For InN (wurtzite), the biaxial strain in the (0001) plane is adjusted until the calculated elastic constant C13 lies within 0.70 GPa of 101.63 GPa. All runs use PBEsol in Quantum ESPRESSO 7.5. Runs can be performed at -2.4, -1.6, -0.8 and 0 %, and at no other setting.

At -1.6 % the calculation yields 97.57 GPa.
Too low. With one point the direction is undetermined, so the next run is at -0.8 %: 92.30 GPa.
Assuming a straight line through the last two results, the target lies near -2.22 %. The run is made at the closest available setting, -2.4 %, and gives 101.45 GPa.
The deviation from 101.63 GPa is within the tolerance. The search is complete after three runs.